Selection by transverse speed of sound among crystals of space group Pm

Of 10 crystals of space group Pm, the one whose transverse speed of sound equals 3.04 km/s to within 0.04 km/s is to be identified. Calculations are done singly, with r2SCAN using VASP.

From previous calculations, the following values of the volume per atom are known for the candidates.

| candidate | volume per atom (Å³) |
|---|---|
| Al2In2BiAs3 | 27.7 |
| AlGaSbP | 24.6 |
| Al2GaInSb2As2 | 27.5 |
| Si7Sn | 21.7 |
| AlGaSbAs | 26.0 |
| Al3GaSb3As | 27.6 |
| Ga4AsP3 | 20.8 |
| Cd4TeSeS2 | 28.5 |
| Al3GaSb2As2 | 26.0 |
| Al2Ga2Sb2AsP | 25.3 |

Previous results for crystals of space group Pm point to an opposing tendency, namely that a larger volume per atom mostly accompanies a lower transverse speed of sound. This informs the choice. Starting with Cd4TeSeS2, the result was 1.74 km/s. The result falls short of the target. The next candidate is therefore AlGaSbP, whose volume per atom is smaller at 24.6 Å³. Its result was 3.05 km/s. This identifies the crystal in question, and no further candidates were examined.